At which strain along [100] under uniaxial stress does La2LuYO6 (Pm) attain a volume per atom of 14.74 Å³, to within 0.02 Å³? This was determined from MACE-MPA-0 calculations performed with MACE 0.3.16. Calculations are available only at the following settings: -3, -1.5, 0, +1.5 and +3 %.

The first setting, 0 %, gives a value of 14.93 Å³.
Because stretching a crystal usually gives it more volume, a value that is too high indicates on which side the target lies. The next run was therefore made at −1.5 % and yielded 14.83 Å³.
A linear estimate from the last two results places the target near −2.9 %. At the closest available setting, −3 %, we obtain 14.74 Å³.
The tolerance is thus satisfied, and the search terminates after three runs.

The following table gathers the runs described above, arranged in the order in which they were made.

```
strain (%)  volume per atom (Å³)
0                          14.93
−1.5                       14.83
−3                         14.74
```